Tuning the maximum zone-centre vibration frequency of Ge2SnN4 (Pm) through the share of Ge replaced by Si

We seek the share of Ge replaced by Si at which Ge2SnN4 (Pm) attains a maximum zone-centre vibration frequency of 886.45 cm⁻¹, within 10.00 cm⁻¹, using PBEsol calculations in the unnamed plane-wave code. Calculations are, however, available only at 0, 25, 50, 75 and 100 %, so the answer must be drawn from these settings alone.

The first run, at 100 %, gives 983.94 cm⁻¹. 50 % is taken next, because the first run, made at the outermost setting, returned a value that was too high and so left only one direction open. The value at 50 % is 969.71 cm⁻¹. The last step went in the right direction but not far enough, so the next run is at 0 %, further on. It gives 862.71 cm⁻¹. The results at 0 % and 50 % fall on either side of the target. A run at the intermediate setting 25 % gives 913.24 cm⁻¹. The available settings do not permit the target to be met. The results for 0 % and 25 %, which are neighbours, lie on either side of 886.45 cm⁻¹, yet each misses it by more than the tolerance. 0 % gives the closest value, 862.71 cm⁻¹. A straight line between the two results crosses the target at around 12 %.